# Finding a crystal with a set volume per atom among crystals of space group Amm2

Goal: find among 11 crystals of space group Amm2 a crystal whose volume per atom is 16.099 Å³, within 0.500 Å³. Each candidate was calculated separately with PET-MAD-S 1.6 in UPET. We used the known mean atomic mass of the candidates, listed here.

```
candidate,mean atomic mass (u)
IrMoO5,52.60
Si5C,25.41
LiBC5,11.11
Al3SiB5,18.12
RuMo,98.51
VTlF8,40.73
AlGa2In3N6,49.58
CsSnIBr2,107.67
TiNbAl4,41.45
TiTaAl4,56.12
MgCd,68.36
```

Earlier results had shown that, for crystals of space group Amm2, the mean atomic mass and volume per atom mostly rise together, a higher mean atomic mass going with a larger volume per atom. This informed the choice.

1. A first calculation for IrMoO5 gave 12.929 Å³.
2. The value was below the target. We moved to a higher mean atomic mass and took TiTaAl4 (56.12 u), which gave 15.726 Å³.

This crystal met 16.099 Å³, which ended the search after two runs.